Search over thickness of a film with (010) faces for a target surface energy in FeB4 (Pnnm)

For FeB4 (Pnnm), the thickness of a film with (010) faces was sought at which the surface energy equals 4.27 J/m² to within 0.01 J/m², using SIESTA with PBEsol. Of all conceivable settings, runs are possible only at 5.3, 7.9, 10.5 and 13.2 Å.

The search was started at 13.2 Å, where a value of 3.98 J/m² was obtained. A value that was too low was obtained with the first run, which used an extreme setting. Settings on one side only are left to be tried. 10.5 Å was run next and yielded 4.02 J/m². The change was in the right direction but insufficient, and 5.3 Å was therefore tried next, yielding 4.27 J/m². With 4.27 J/m² at 5.3 Å, the target is met, and the search ends after three runs.